The task is to find the biaxial strain in the (0001) plane at which In2SeS (P-6m2) has a mean nearest-neighbour distance of 2.592 Å. A deviation of 0.001 Å is allowed. Each run uses PET-OMat-S+D3(BJ) in UPET. The calculations can be done only at -1.5, -0.75, 0, +0.75 and +1.5 %.

The first run is at 0 %. It gives 2.599 Å. Our value is too high. It is known that stretching a crystal usually moves its atoms apart. This points to −1.5 % as the next setting. With −1.5 %, the value is 2.585 Å. By a straight line through the last two points, the target lies at about −0.75 %. We run at −0.75 %, the nearest setting. This gives 2.592 Å. The result agrees with 2.592 Å within the tolerance. The search ends after three runs.